Find, among 10 crystals that contain indium, one with a bulk modulus of 48 GPa within 4 GPa. Each candidate is calculated in turn with MACE-MPA-0 in MACE 0.3.16.

Below, volume per atom for each candidate, taken from earlier calculations.

```
candidate               volume per atom (Å³)
InSb (zinc blende)                      36.1
AlInAg2Se4 (Aem2)                       27.4
Sc4GaIn (P-6m2)                         22.1
GaIn3SbP3 (R3m)                         27.3
Sc2GaIn3Cu6O12 (P-31m)                  13.5
Ga5In3SbAsP6 (Cm)                       24.4
ScAl2InO6 (P-3m1)                       10.9
YInSeO (R3m)                            23.5
AlIn2N3 (I-4m2)                         14.0
AlGa2InBi3As (Cm)                       31.9
```

Earlier results for crystals that contain indium show that a larger volume per atom mostly goes with a lower bulk modulus. This guides the choice.

The search begins with Sc4GaIn, giving 68 GPa. The result is above the target, so we move to a larger volume per atom and take YInSeO, at 23.5 Å³. Result: 51 GPa. Its value matches 48 GPa within the tolerance, so this is the crystal looked for.